Which share of Si replaced by Sn puts the volume per atom of TiSi3O8 (P3m1) where I want it

Using MACE-MPA-0 in MACE, I vary the share of Si replaced by Sn until the volume per atom of TiSi3O8 (P3m1) is 28.578 Å³ to within 0.500 Å³. Runs are possible at 0, 33.3, 66.7 and 100 % and at no other setting.

Run 1 at 66.7 %: 25.049 Å³. That is too low, and one run does not tell me which way to go, so I made a second run at 0 %. It gives 18.963 Å³. Wrong direction. Next is 100 %, on the other side, which gives 28.709 Å³. Close enough to 28.578 Å³. Search done. I estimate by interpolation that exactly 28.578 Å³ lies at about 98.8 %.

For the record, these are all the runs in the order they were made.

```
share replaced (%)	volume per atom (Å³)
66.7	25.049
0	18.963
100	28.709
```